## Finding the biaxial strain in the (0001) plane at which Te (P3_121) reaches a target volume per atom

Calculations with PET-OMat-S+D3(BJ) in UPET determine at which biaxial strain in the (0001) plane the volume per atom of Te (P3_121) reaches 32.25 Å³ within 0.02 Å³. The accessible settings are limited to -2.4, -1.6, -0.8 and 0 %.

At -1.6 %, the first run yields 32.43 Å³. The current value is too high, and stretching a crystal usually gives it more volume. Accordingly, -2.4 % is tried next and yields 32.25 Å³. The result matches the target of 32.25 Å³ within tolerance, and no further runs are needed.